Question: at which share of Si replaced by Sn does the density of Si3Ge3N8 (Pm) reach 4.9 g/cm³, within 0.1 g/cm³? We answer this with PBEsol calculations in VASP. The list of possible settings is fixed: 0, 33.3, 66.7 and 100 %. Runs at other settings are not possible.

The search begins at 100 %, with a result of 5.7 g/cm³.

Run one sat at the edge of the available settings. The value it gave was too high. So the search can only move one way from here. Next up is 66.7 %, which gives 5.3 g/cm³.

A straight line through the last two points hits the target near 33 %. Running at 33.3 %, the closest setting, gives 4.9 g/cm³.

That is close enough to 4.9 g/cm³. We stop after three runs.